We search for the pressure that brings the lattice parameter a of AlIr (CsCl type) to 2.986 Å, within 0.002 Å, using r2SCAN calculations in GPAW 26.7.0. Results can be obtained for 0, 2, 4 and 8 GPa, but not for intermediate or other settings.

The first run, at 0 GPa, gives 2.999 Å. The result so far is too high. The search continues on the side indicated by the fact that pressure usually shortens the lattice parameters, with 4 GPa giving 2.983 Å. Between 0 GPa and 4 GPa the target is crossed, so 2 GPa comes next and yields 2.991 Å. The target of 2.986 Å lies between the results for 2 GPa and 4 GPa, which are neighbouring settings, yet neither result is within tolerance. The search ends without a match. The nearest result, 2.983 Å, comes from 4 GPa. Linear interpolation places the target at about 3.2 GPa.

The runs described above are collected below in the order performed.

```
pressure (GPa)	a (Å)
0	2.999
4	2.983
2	2.991
```